Which biaxial strain in the (010) plane puts the band gap of Ga3As2P (Cc) where I want it

I am searching for the biaxial strain in the (010) plane that brings the band gap of Ga3As2P (Cc) to 1.270 eV, within 0.020 eV. Each run is an r2SCAN calculation in VASP 6.6.1. For this, I am restricted to runs at 0, +0.75, +1.5 and +2.25 %.

At 0 % the result is 1.393 eV.

My starting point was already at the end of the range, and the result there was too high. That leaves only one direction to go, so the next run was +0.75 %, which gave 1.261 eV.

Close enough to 1.270 eV. Search done.

Exactly 1.270 eV would come at about +0.699 %, interpolating between runs.